Question: which of 11 crystals that contain magnesium has a formation energy of -2.69 eV/atom, within 0.10 eV/atom? Method: PBE in SIESTA 5.4.2, one candidate per run.

Earlier calculations provide these values of the volume per atom:

\begin{tabular}{lrr}
\hline
candidate & structure & volume per atom (Å³) \\
\hline
LiMgPt4 & P-6 & 15.2 \\
Mg4GaRe & F-43m & 18.8 \\
Mg2AgBiO4 & Pmc2\_1 & 14.0 \\
Mg2InTl & F-43m & 26.1 \\
Y2MgAu2Sn & P3m1 & 23.8 \\
CaLaMg4 & F-43m & 28.1 \\
Mg5CoO6 & P3m1 & 12.3 \\
MgHg3O4 & P3m1 & 16.7 \\
Na2MgSiO4 & Pc & 13.2 \\
LiMgSb & half-Heusler & 22.2 \\
MgScGaO4 & R3m & 11.7 \\
\hline
\end{tabular}

Earlier data on crystals that contain magnesium link the volume per atom to the formation energy. A larger volume per atom there mostly means a higher formation energy. This directs the search.

The search starts with Mg2AgBiO4. The result is -1.53 eV/atom. The result is above the target. The next candidate should have a smaller volume per atom. MgScGaO4, at 11.7 Å³, gives -2.72 eV/atom. This crystal is the one sought. The search ends.